MgZn3S4 (Pmm2): the biaxial strain in the (001) plane required for a prescribed minimum direct gap

Calculations at the LDA level in SIESTA were used to locate the biaxial strain in the (001) plane at which MgZn3S4 (Pmm2) attains a minimum direct gap of 2.415 eV, to within 0.010 eV. Runs can be carried out only at 0, +1, +2 and +3 %, with no intermediate settings.

The first run, at +3 %, gives 2.246 eV. With the first run placed at one end of the range of settings and its result too low, all remaining candidates lie on a single side. Among them, +2 % comes next, and it gives 2.330 eV. A straight line through the last two runs reaches the target at about +1.0 %. The nearest available setting is +1 %, which gives 2.417 eV. The value is within the tolerance, which ends the search.